**Which of the crystals of space group Pm that contain sulfur meets a target bulk modulus?**

The aim is to identify, from 10 crystals of space group Pm that contain sulfur, a crystal whose bulk modulus equals 67.21 GPa with a tolerance of 2.00 GPa. Candidates are calculated one after another with PBEsol in the unnamed code. The table below gives the volume per atom of each candidate, taken from previous calculations.

```
candidate     volume per atom (Å³)
Zn4TeSe2S                    22.82
MgZnCd2S4                    22.74
Mg4TeS3                      24.81
Al2Cu2SO3                    11.12
Cd4Te2SeS                    30.13
Zn2CdHgS4                    21.98
MgMnCu4Si2S8                 18.03
Mg2Cd2TeS3                   25.89
In4TeS3                      25.27
InCuSeS                      22.35
```

Earlier results for crystals of space group Pm that contain sulfur indicate that those with a larger volume per atom mostly have a lower bulk modulus, and this trend guides the choice of candidates.

In4TeS3 is calculated first and gives 31.83 GPa. As this falls short of the target, a crystal with a smaller volume per atom is chosen next: MgMnCu4Si2S8, with 18.03 Å³, which gives 84.64 GPa. From a linear estimate through the last two points, the target should lie at a volume per atom of approximately 20.42 Å³. We therefore calculate Zn2CdHgS4 (21.98 Å³), the nearest remaining candidate, obtaining 67.32 GPa. The result for Zn2CdHgS4, 67.32 GPa, meets the target, completing the search after three runs.